Sought: the strain along [111] under uniaxial stress that gives SrTiO3 (cubic perovskite) a volume per atom of 12.18 Å³, within 0.01 Å³. All runs were made with rigid-ion Morse in LAMMPS. No settings other than 0, +0.75, +1.5 and +2.25 % were considered in the calculations.

The search is started at +0.75 %, where 12.13 Å³ is obtained.

The next run used +2.25 %, which gave 12.24 Å³. This setting was chosen on the side indicated by physics, since stretching a crystal usually gives it more volume and the preceding value was too low.

By a linear estimate from the last two runs, the target lies at about +1.43 %. The run is made at the nearest available setting, +1.5 %, and gives 12.18 Å³.

The deviation from the target is within the tolerance. The search was therefore closed.